To find the biaxial strain in the (010) plane for which the mean nearest-neighbour distance of ScRh6Se2C2 (Pm) is 2.133 Å (within 0.001 Å), I ran a series of PBEsol calculations in GPAW 26.7.0. Only 0, +1, +2 and +3 % can be used as settings.

At 0 %, the first calculation yields 2.126 Å. I found the value to be too low. As stretching a crystal usually moves its atoms apart, the next setting to try was +2 %, and it gave 2.133 Å. That is close enough to the target of 2.133 Å, and no further runs were needed.